This part looks for a crystal among 10 films that contain chromium whose maximum atomic spin moment is 2.81 μB, with a tolerance of 0.05 μB. Candidates are calculated one after the other with PBE, using GPAW. The following table shows the mean nearest-neighbour distance of the candidates, which is known from earlier calculations.

```json
[
  {"candidate": "CrSi(11-20)", "crystal structure": "P6_3/mmc", "film": "4.2 Å", "mean nearest-neighbour distance (Å)": 2.3385},
  {"candidate": "CrAuO2(11-20)", "crystal structure": "R-3m", "film": "6.1 Å", "mean nearest-neighbour distance (Å)": 1.9634},
  {"candidate": "CrAgSe2(11-20)", "crystal structure": "R3m", "film": "3.8 Å", "mean nearest-neighbour distance (Å)": 2.4662},
  {"candidate": "LiCrSeS(11-20)", "crystal structure": "R3m", "film": "5.4 Å", "mean nearest-neighbour distance (Å)": 2.3797},
  {"candidate": "CrCuS2(11-20)", "crystal structure": "R3m", "film": "3.5 Å", "mean nearest-neighbour distance (Å)": 2.2507},
  {"candidate": "MnCrTe2(110)", "crystal structure": "P4/mmm", "film": "5.7 Å", "mean nearest-neighbour distance (Å)": 2.7557},
  {"candidate": "CrS2(110)", "crystal structure": "I-42d", "film": "9.0 Å", "mean nearest-neighbour distance (Å)": 2.1358},
  {"candidate": "Cr2W3N5(11-20)", "crystal structure": "–", "film": "7 Å, Cr at the surface", "mean nearest-neighbour distance (Å)": 2.0985},
  {"candidate": "CrGeTe2(100)", "crystal structure": "Pnnm", "film": "10.2 Å", "mean nearest-neighbour distance (Å)": 2.7816},
  {"candidate": "CrAs(010)", "crystal structure": "Pnma", "film": "3.6 Å", "mean nearest-neighbour distance (Å)": 2.4493}
]
```

For films that contain chromium, previous calculations suggest that a larger mean nearest-neighbour distance usually goes together with a larger maximum atomic spin moment. The search made use of this trend.

1. The first candidate is CrGeTe2(100), and its maximum atomic spin moment comes out as 3.48 μB.
2. Since the result is above the target, a crystal with a smaller mean nearest-neighbour distance is chosen next. This is CrAgSe2(11-20), whose mean nearest-neighbour distance is 2.4662 Å, and it gives 2.84 μB.

Since this lies within the tolerance, this crystal is the one being searched for.